A target band gap among crystals that contain selenium

Which of 13 crystals that contain selenium has a band gap of 0.408 eV, within 0.050 eV? We answer this one candidate at a time. Each calculation uses PBE+D3(BJ) in SIESTA.

The table below lists the known mean atomic mass of each candidate.

| candidate | mean atomic mass (u) |
|---|---|
| SnSe2 (P6_3mc) | 92.22 |
| Hg4Te3Se (P-43m) | 158.02 |
| Zn2Cd2SeS3 (P3m1) | 66.34 |
| ZnGa2Se4 (Ama2) | 74.39 |
| Zn4SeS3 (P3m1) | 54.58 |
| AlGa4In3Se8 (P3m1) | 80.13 |
| Bi3AsTe3Se3 (R3m) | 132.16 |
| Al4TeSeS2 (P3m1) | 47.33 |
| Hg7Se6S (Imm2) | 136.43 |
| ZnGa2Se4 (Aem2) | 74.39 |
| MgZn3Sn2Se3S3 (P31m) | 65.91 |
| ZnIn2Te2Se2 (Fmm2) | 101.17 |
| Cd3TeSeS (Cm) | 95.98 |

For crystals that contain selenium, mean atomic masses and band gaps mostly move in opposite directions in earlier results. So a higher mean atomic mass points to a smaller band gap. The choice follows this rule. Zn2Cd2SeS3 is calculated first. Its band gap is 0.889 eV. Too high. The next candidate needs a higher mean atomic mass. We take Cd3TeSeS, at 95.98 u. The result is 0.602 eV. The result lies above the target. So we move to a higher mean atomic mass. ZnIn2Te2Se2, with 101.17 u, gives 0.423 eV. This crystal fits. The search is complete after three runs.